Calculations with PBEsol in GPAW 26.7.0 were used to establish the pressure at which SiGe (C2/c) attained a mean nearest-neighbour distance of 2.3716 Å, with a tolerance of 0.0009 Å. The grid of settings comprised 0, 0.5, 1, 1.5 and 2 GPa only.

A first calculation was made at 0 GPa and gave 2.3814 Å. The result was too high. It is known that pressure usually brings the atoms closer together. The search therefore moved to 1 GPa, and this run gave 2.3721 Å. This was within the tolerance, and the search ended.